I want to find, among 16 crystals that contain nitrogen, one with an effective hole mass of 0.402 mₑ, within 0.070 mₑ. I compute the candidates one after another with revTPSS in VASP 6.6.1. Before these calculations, I had relaxed the crystal structures with PBEsol.

For each candidate the minimum direct gap is available from earlier calculations and is listed here.

```
candidate   structure  minimum direct gap (eV)
YSc2GaN4           Cm                    0.677
Sc2AsN             Cm                    1.157
Li3InH8N4         I-4                    1.362
Sc3GaIn2N6       P3m1                    1.188
YAlGa2N4           Pm                    1.786
Y2GaInN4          R3m                    1.239
Ga3InN4          Amm2                    0.668
YGa3N4           Amm2                    1.332
YAlGa2N4        P-42m                    2.119
Sc2AlIn3N6       Amm2                    1.614
YAlN2            P3m1                    2.416
Sc3InN4          C2/m                    0.987
InB3N4          P-43m                    3.410
TaNbN2           Imm2                    0.650
AlGa2P2N        I-4m2                    0.681
ScAlN2          P-4m2                    2.888
```

Earlier results for crystals that contain nitrogen show that those with a larger minimum direct gap mostly have a larger effective hole mass. I use this to guide the choice of the next candidate.

The first candidate is YAlGa2N4 (Pm), which gives 1.742 mₑ. With the result above the target, I go to a smaller minimum direct gap and calculate Ga3InN4 (0.668 eV). It gives 0.229 mₑ. Drawing a straight line through the last two results gives a minimum direct gap of about 0.796 eV for the target. Of those left, AlGa2P2N is closest, at 0.681 eV. The result is 0.272 mₑ. Since the result falls short of the target, I choose Sc2AsN, with a larger minimum direct gap of 1.157 eV. It yields 0.495 mₑ. The linear estimate points to a minimum direct gap of about 0.958 eV. I take Sc3InN4, whose minimum direct gap of 0.987 eV is nearest among the remaining ones, and get 0.421 mₑ. This crystal is the one I was looking for, so the search ends here.